Using Stillinger-Weber in LAMMPS 22 Jul 2025, we calculate the shear modulus of 12 crystals that contain tellurium one by one until one reaches 28.61 GPa within 0.50 GPa. Known mean nearest-neighbour distance of the candidates, from earlier calculations:

| candidate | mean nearest-neighbour distance (Å) |
|---|---|
| Zn2Cd4Te5S (P1) | 2.61 |
| Cd3Hg2Te4S (Cm) | 2.69 |
| Zn2Hg2TeSe2S (P3m1) | 2.51 |
| ZnCd2TeSeS (Pmn2_1) | 2.53 |
| Zn6TeS5 (P31m) | 2.38 |
| Cd4HgTe3Se2 (R3m) | 2.69 |
| Hg4Te2SeS (P1) | 2.63 |
| CdHg3Te3Se (Pmm2) | 2.72 |
| Hg2TeS (P3m1) | 2.60 |
| Zn4CdTe5 (R3m) | 2.65 |
| Cd2Hg2Te3Se (Pm) | 2.72 |
| Zn5HgTe6 (Pm) | 2.65 |

In earlier results for crystals that contain tellurium, the shear modulus is mostly lower where the mean nearest-neighbour distance is larger. This is used to pick candidates.

The first calculation, for Hg2TeS, gives 16.03 GPa. The value falls short, so we choose a smaller mean nearest-neighbour distance. Zn6TeS5, with 2.38 Å, gives 28.75 GPa. This crystal is therefore the one looked for. Search complete after two runs.